## Which strain along [0001] under uniaxial stress brings the density of HfTiCN (R3m) to its target value

Using PBE in CP2K 2026.2, we searched for the strain along [0001] under uniaxial stress that brings the density of HfTiCN (R3m) to 9.33 g/cm³, with a tolerance of 0.01 g/cm³. The set of settings we were able to run comprises -1.5, 0, +1.5 and +3 % and nothing else.

At 0 %, the first calculation returned 9.50 g/cm³. Since stretching a crystal usually lowers its density, and the value found so far was too high, the search shifted to +3 %, where the result was 9.33 g/cm³. Since this is within the tolerance, the search was complete.